# Crystals that contain carbon: selection of a candidate by Young's modulus

The question addressed is which of 15 crystals that contain carbon reaches a Young's modulus of 83.7 GPa, within 9.0 GPa. The Young's modulus is obtained candidate by candidate from SevenNet-l3i5 calculations in SevenNet.

The table below lists the volume per atom of the candidates, taken from earlier calculations.

```json
[
  {"candidate": "ZrHfSiC", "structure": "R3m", "volume per atom (Å³)": 16.024},
  {"candidate": "Zr3HfNb2C3N3", "structure": "P31m", "volume per atom (Å³)": 12.142},
  {"candidate": "Si5SnC6", "structure": "P31m", "volume per atom (Å³)": 11.237},
  {"candidate": "TaWC", "structure": "P3m1", "volume per atom (Å³)": 13.540},
  {"candidate": "Ta4AlGeC2", "structure": "P-6m2", "volume per atom (Å³)": 14.498},
  {"candidate": "TiTa2CN2", "structure": "Cm", "volume per atom (Å³)": 11.471},
  {"candidate": "Hf3Nb3Al2C4", "structure": "P3m1", "volume per atom (Å³)": 14.485},
  {"candidate": "SiC3O8", "structure": "C2", "volume per atom (Å³)": 9.112},
  {"candidate": "Ga4CO4", "structure": "Cmc2_1", "volume per atom (Å³)": 14.164},
  {"candidate": "Si3Sn4C", "structure": "P3m1", "volume per atom (Å³)": 25.047},
  {"candidate": "CaAl2C2", "structure": "P-3m1", "volume per atom (Å³)": 13.235},
  {"candidate": "Ta3AlC", "structure": "Pm-3m", "volume per atom (Å³)": 15.478},
  {"candidate": "SiSnC2", "structure": "R3m", "volume per atom (Å³)": 13.198},
  {"candidate": "SiSn5C6", "structure": "P31m", "volume per atom (Å³)": 15.080},
  {"candidate": "TiCrC2", "structure": "R-3m", "volume per atom (Å³)": 9.244}
]
```

Among crystals that contain carbon, a larger volume per atom has in earlier results mostly gone with a lower Young's modulus, and the selection is guided accordingly.

Starting with Si5SnC6, one obtains a Young's modulus of 297.0 GPa. The value is above the target. A larger volume per atom is therefore sought, and ZrHfSiC (16.024 Å³) is calculated next, giving 206.7 GPa. This is too high, so a crystal with a larger volume per atom is taken next. The choice is Si3Sn4C, with a volume per atom of 25.047 Å³, and it gives 65.2 GPa. On the basis of the results so far and the rule that guided the search, the wanted crystal should have a volume per atom between 16.024 Å³ and 25.047 Å³. None of the remaining untried candidates lies in that range, so the search ends here without a match. The closest result was that of Si3Sn4C, with 65.2 GPa.